For Al2O3 (C2/m), the thickness of a film with (001) faces is sought at which the mean nearest-neighbour distance equals 1.7154 Å, within 0.0010 Å. Calculations with rigid-ion Morse, carried out in LAMMPS 22 Jul 2025, provide the answer. Only the settings 5.4, 10.9, 16.3 and 21.7 Å are accessible to calculation.

The search begins at 16.3 Å, where the value obtained is 1.7234 Å. The value exceeds the target. One run alone does not indicate the direction of change, so a further run follows at 5.4 Å, giving 1.6997 Å. As 5.4 Å and 16.3 Å give results on opposite sides of the target, the next run is placed between them, at 10.9 Å. Its result is 1.7149 Å. This result agrees with the target of 1.7154 Å within the tolerance, and the search ends after three runs.